Problem: which of 11 films with (001) faces has an ionisation energy of 6.127 eV, within 0.200 eV? The ionisation energy is calculated with HSE06@PBE in GPAW, one candidate at a time. The crystal structures had been relaxed with PBEsol beforehand. From earlier calculations, the band gap of every candidate is known. The values are:

```
candidate       crystal structure                    film  band gap (eV)
SiGe(001)                    C2/m        13.4 Å, H-capped          1.612
TeO2(001)                       –  9 Å, Te at the surface          3.678
ZrNF(001)                  P2_1/c                  10.6 Å          2.453
CdSnO3(001)                  C2/m                   7.0 Å          2.607
BiSeCl(001)                  Pnma                   7.5 Å          2.546
MgWO4(001)                   P2/c                   4.9 Å          6.318
NaCl(001)               rock salt                  11.2 Å          6.370
CaO(001)                rock salt                   9.6 Å          4.292
AgAsO2(001)                    C2                  12.6 Å          3.489
SiGeO4(001)                    C2                  19.0 Å          4.735
Te3Se2O10(001)                  –  9 Å, Se at the surface          3.808
```

In earlier results for films with (001) faces, the band gap and the ionisation energy mostly rise together: a larger band gap, a higher ionisation energy. This trend guides the search among the candidates.

1. The first candidate is MgWO4(001). Its ionisation energy comes out at 8.950 eV.
2. Since the value exceeds the target, we move to a smaller band gap and take Te3Se2O10(001), whose band gap is 3.808 eV. The result is 7.197 eV.
3. From the last two results, a straight line places the target near a band gap of 2.276 eV. Nearest among those left: ZrNF(001) (2.453 eV). Result: 3.676 eV.
4. The linear estimate from the last two results is a band gap of about 3.396 eV. The closest remaining candidate is AgAsO2(001), at 3.489 eV, which gives 6.073 eV.

The result is within the tolerance, so this is the crystal that was looked for.